### Picking a crystal by its band gap from crystals that contain indium

I look among 8 crystals that contain indium for one with a band gap of 0.997 eV, within 0.060 eV. Each candidate is calculated separately with r2SCAN in VASP 6.6.1. All calculations start from structures relaxed with another method, PBEsol. The mean atomic mass is known for all candidates. The table below shows it.

| candidate | structure | mean atomic mass (u) |
|---|---|---|
| Sc2AlInN4 | R-3m | 35.97 |
| In5Ni6Cu | Pmm2 | 82.48 |
| InCuSe2 | C2/m | 84.08 |
| AlIn2SbN2 | Pm | 67.73 |
| AlInBN3 | P3m1 | 32.44 |
| Al2GaIn2N5 | Imm2 | 42.34 |
| In2Bi | P-6m2 | 146.21 |
| In2BiSbSe4 | C2/m | 109.53 |

For crystals that contain indium, a higher mean atomic mass has mostly gone with a smaller band gap in earlier results, and this guides my choice. Starting with Sc2AlInN4, I find 1.811 eV. Since the value is too high, I move to AlIn2SbN2, whose mean atomic mass is higher at 67.73 u. The result is 0.000 eV. I draw a straight line through the last two points and read off a mean atomic mass of about 50.25 u. Among those left, Al2GaIn2N5 (42.34 u) is nearest, and I get 1.438 eV. After three runs, I have not found the crystal I am looking for. The results so far and the rule that guided the search put its mean atomic mass between 42.34 u and 67.73 u, but none of the candidates I have not yet tried falls in that range. The closest result was for Al2GaIn2N5, at 1.438 eV.